Among 8 crystals that contain selenium, one with a band gap of 1.412 eV to within 0.020 eV is sought. Each candidate in turn is calculated with revPBE+D3(BJ) in GPAW 26.7.0. The geometries come from an earlier relaxation with PBE+D3(BJ).

The search can draw on the mean atomic mass of each candidate, already known and given in the table below.

```json
[
  {"candidate": "Bi3Sb3Te6SeS2", "structure": "Cm", "mean atomic mass (u)": 126.73},
  {"candidate": "SeS2", "structure": "C2", "mean atomic mass (u)": 47.70},
  {"candidate": "In3Sb3Te5Se4", "structure": "Cm", "mean atomic mass (u)": 110.91},
  {"candidate": "BiSbSe3", "structure": "R3m", "mean atomic mass (u)": 113.53},
  {"candidate": "Sb2TeSeS", "structure": "R3m", "mean atomic mass (u)": 96.43},
  {"candidate": "BiSbTeSe2", "structure": "R3m", "mean atomic mass (u)": 123.26},
  {"candidate": "Bi2Sb2Te2SeS3", "structure": "Cm", "mean atomic mass (u)": 109.18},
  {"candidate": "GeSnSe3S", "structure": "Cm", "mean atomic mass (u)": 76.72}
]
```

For crystals that contain selenium, previous results indicate that the band gap is mostly smaller where the mean atomic mass is higher. The search uses this to select candidates.

The search starts with Bi2Sb2Te2SeS3, which gives 0.366 eV. To raise the value, a crystal with a lower mean atomic mass is needed. SeS2, with 47.70 u, gives 1.405 eV. The result agrees with 1.412 eV within the tolerance, which identifies this crystal as the one sought.